To find, among 13 films that contain arsenic, the one with a work function of 4.21 eV, within 0.04 eV, I calculated the candidates one by one using PBE in GPAW. The table below lists the mean nearest-neighbour distance of each candidate, taken from earlier calculations.

```
candidate	crystal structure	film	mean nearest-neighbour distance (Å)
NbVAsP(100)	Imm2	6.6 Å	2.4198
CeAsS(100)	P4/nmm	3.9 Å	2.6538
Ba2ScAsC(11-20)	P-6m2	6.3 Å	2.7306
Sc2AlAs3(001)	Immm	11.5 Å	2.6095
GeAs(100)	I4mm	9.3 Å	2.5192
AlSb2As3(001)	–	8 Å, Sb at the surface	2.6078
NiAs(10-10)	NiAs type	6.3 Å	2.3849
Ti2GaAs3(11-20)	P-6m2	5.4 Å	2.5111
CaCo2As2(101)	I4/mmm	7.5 Å	2.4098
SrFe2As2(100)	I4/mmm	7.9 Å	2.5183
CoCuAs4(110)	P-1	5.8 Å	2.3171
Ti2AlAs(100)	Imm2	5.1 Å	2.5518
LiCoAs(100)	P4/nmm	5.6 Å	2.4250
```

In earlier results for films that contain arsenic, the ones with a larger mean nearest-neighbour distance mostly have a smaller work function, so I picked candidates with that in mind.

1. To begin with I took CaCo2As2(101), which gave 4.43 eV.
2. To bring the value down, the next candidate needed a larger mean nearest-neighbour distance, so I took NbVAsP(100) (2.4198 Å), which gave 4.64 eV.
3. NbVAsP(100) did not behave as the rule of thumb suggested and moved the result away from the target. Evidently the mean nearest-neighbour distance is not the whole story, and I kept going. To bring the value down, the next candidate needed a larger mean nearest-neighbour distance, so I took Ti2GaAs3(11-20) (2.5111 Å), which gave 4.63 eV.
4. Since the result was above the target, I moved to AlSb2As3(001), with a larger mean nearest-neighbour distance of 2.6078 Å, and got 4.44 eV.
5. On a straight line through the previous two points the target falls at a mean nearest-neighbour distance of about 2.7249 Å. Taking the nearest candidate left, Ba2ScAsC(11-20) (2.7306 Å), gave 2.78 eV.
6. A linear estimate from the last two results gives a mean nearest-neighbour distance of roughly 2.6248 Å, so I took Sc2AlAs3(001), the nearest of those left at 2.6095 Å, and got 4.18 eV.

This is therefore the crystal the search was meant to find, reached after six runs.